**Screening crystals that contain germanium for their mean nearest-neighbour distance**

Among 12 crystals that contain germanium, which one has a mean nearest-neighbour distance of 2.947 Å to within 0.030 Å? We calculate the mean nearest-neighbour distance with PET-OMat-S in UPET 0.3.1, taking one candidate at a time. As a guide, the following table lists the known mean atomic mass of each candidate.

| candidate | structure | mean atomic mass (u) |
|---|---|---|
| WMoSi3Ge | Cm | 72.78 |
| GeSn6C | Cm | 99.61 |
| Nb2MnGe | Ama2 | 78.34 |
| CoRu5Si2Ge | Amm2 | 77.01 |
| Sc2GeTe4 | Cmme | 96.13 |
| FeCu6GeS8 | F-43m | 47.89 |
| Au2GeTe3 | Imm2 | 141.56 |
| CuGe4Te2Se3 | I4mm | 84.62 |
| SiGe7 | Amm2 | 67.06 |
| Si2Ge3Sn2C | Cm | 65.44 |
| Ge12SnC3 | Pm | 64.14 |
| Ge4SnTe5 | I4/mmm | 104.72 |

Earlier results for crystals that contain germanium show that those with a higher mean atomic mass mostly have a larger mean nearest-neighbour distance. We use this to guide the choice among the candidates. The first candidate is FeCu6GeS8. Its mean nearest-neighbour distance is 2.241 Å. This is too low, so the next candidate should have a higher mean atomic mass. We take Ge4SnTe5, with a mean atomic mass of 104.72 u, and obtain 2.962 Å. With this value inside the tolerance, the search is complete after two runs, and this crystal is the one sought.